Out of 14 crystals of three elements, the search looks for one with a mean nearest-neighbour distance of 2.42 Å ± 0.04 Å. Each candidate is calculated in turn with PBEsol in SIESTA 5.4.2. The mean atomic mass of each candidate is already known and is listed below.

| candidate | mean atomic mass (u) |
|---|---|
| Hf3TiO8 (Cmmm) | 59.3 |
| NiHgF3 (cubic perovskite) | 63.3 |
| Rb2NiF6 (Fm-3m) | 38.2 |
| AlRuN2 (P-4m2) | 39.0 |
| Lu2Si2O7 (C2/m) | 47.1 |
| CoCu2Pt (Pmmm) | 95.3 |
| CsCdH3 (cubic perovskite) | 49.7 |
| B2SbAs (P-4m2) | 54.6 |
| Ga4AgAu (Pmn2_1) | 97.3 |
| Mg6AuSb (Amm2) | 58.1 |
| CaSO4 (F-43m) | 22.7 |
| GaCuSe2 (I-42d) | 72.8 |
| TiCrN2 (P4/mmm) | 32.0 |
| Ni3Au3Sn2 (R-3m) | 125.6 |

Earlier results for crystals of three elements show that those with a higher mean atomic mass mostly have a larger mean nearest-neighbour distance. This guides the choice of the next candidate.

The first calculation, for Hf3TiO8, yields 2.13 Å. Since the result is below target, GaCuSe2 is chosen for its higher mean atomic mass of 72.8 u. It gives 2.43 Å. The search therefore ends with this crystal, having required two runs in total.